Screening crystals that contain gallium for a target formation energy

Our goal is a crystal with a formation energy of -0.74 eV/atom, within 0.06 eV/atom, among 10 crystals that contain gallium. With PBEsol in Quantum ESPRESSO, we calculate one candidate at a time until we find one. Earlier calculations already give the volume per atom for each candidate, as listed in the following table.

| candidate | structure | volume per atom (Å³) |
|---|---|---|
| YGa3N4 | Pmmm | 10.81 |
| AlGaIn2Sb4 | Pm | 31.51 |
| Zn2AlGa3O8 | R-3m | 10.15 |
| AlGaIn2P4 | Cm | 22.71 |
| AlGaAsP | Pm | 21.49 |
| Sc3Al3Ga2Ni | P-62m | 16.69 |
| ZnGa4Ni | C2/m | 16.06 |
| Ga2FeO4 | spinel | 10.49 |
| GaP | wurtzite | 20.06 |
| YSc2GaN4 | C2/m | 11.61 |

Since earlier results for crystals that contain gallium show that those with a larger volume per atom mostly have a higher formation energy, we let the volume per atom guide our choice. The calculation for YSc2GaN4, our first candidate, yields -1.46 eV/atom. Too low. A crystal with a larger volume per atom should bring us closer, so we try GaP with 20.06 Å³, which gives -0.40 eV/atom. From the last two results, a linear estimate gives a volume per atom of roughly 17.35 Å³. Among the candidates left, Sc3Al3Ga2Ni is nearest with 16.69 Å³. The result is -0.71 eV/atom. The search among the crystals is complete, since this one meets the target of -0.74 eV/atom.